# Setting the mean nearest-neighbour distance of ZrSnSe4 (single layer) by adjusting the biaxial strain in its plane

I want the biaxial strain in its plane at which ZrSnSe4 (single layer) has a mean nearest-neighbour distance of 2.704 Å, to within 0.002 Å. To find it, I run r2SCAN calculations in the unnamed plane-wave code. I can only carry out calculations at -2.4, -1.2, 0, +1.2 and +2.4 % and at no other setting.

Starting at 0 %, I get 2.695 Å. The result is too low. I know that stretching a crystal usually moves its atoms apart, so the next setting is +2.4 %. It gives 2.713 Å. A linear estimate from the last two runs puts the target at about +1.2 %. I use the nearest setting, +1.2 %, and obtain 2.704 Å. That is close enough to the target of 2.704 Å, and I stop.